### Finding the strain along [001] under uniaxial stress at which HfO2 (P2_1/c) attains a chosen minimum direct gap

I sought the strain along [001] under uniaxial stress at which the minimum direct gap of HfO2 (P2_1/c) reaches 4.08 eV within 0.01 eV, using PBEsol calculations in VASP 6.6.1. Calculations can be carried out only at the following settings: -3, -2, -1 and 0 %.

I started the search at 0 %, which gave 4.04 eV. My first run, at an end of the range of settings, fell short of the target. With every remaining setting on one side of it, I continued with −2 % and obtained 4.16 eV. The last two runs, joined by a straight line, point to about −0.7 %. At −1 %, the closest available setting, I obtained 4.08 eV. This lies within the tolerance around the target of 4.08 eV, so I ended the search after three runs.